Among 13 crystals of space group Fm-3m, you look for a mean nearest-neighbour distance of 1.7655 Å, with a tolerance of 0.0500 Å. The calculations run one by one in the unnamed plane-wave code with PBEsol. For each candidate you already know the mean atomic mass, as listed here.

```json
[
  {"candidate": "TiIr7", "mean atomic mass (u)": 174.2},
  {"candidate": "ScZn2SbO6", "mean atomic mass (u)": 39.3},
  {"candidate": "Cs2InBiBr6", "mean atomic mass (u)": 106.9},
  {"candidate": "Cs2SnI6", "mean atomic mass (u)": 127.3},
  {"candidate": "CaTiF6", "mean atomic mass (u)": 25.2},
  {"candidate": "Ba2TaAlO6", "mean atomic mass (u)": 57.9},
  {"candidate": "Lu2TiCoO6", "mean atomic mass (u)": 55.3},
  {"candidate": "Ca6SiBiN2", "mean atomic mass (u)": 50.6},
  {"candidate": "SiF3", "mean atomic mass (u)": 21.3},
  {"candidate": "Cu7Rh", "mean atomic mass (u)": 68.5},
  {"candidate": "BaTi2PbO6", "mean atomic mass (u)": 53.6},
  {"candidate": "Nb3W", "mean atomic mass (u)": 115.6},
  {"candidate": "BaSrMn2O6", "mean atomic mass (u)": 43.1}
]
```

For crystals of space group Fm-3m, previous calculations show that mean atomic mass and mean nearest-neighbour distance mostly rise together. A higher mean atomic mass thus points to a larger mean nearest-neighbour distance, and we choose accordingly.

1. The search begins with Nb3W. The calculation yields a mean nearest-neighbour distance of 2.8019 Å.
2. To bring the value down, you take SiF3, with a lower mean atomic mass (21.3 u), and obtain 1.7639 Å.

That matches the target of 1.7655 Å, and the search ends after two runs.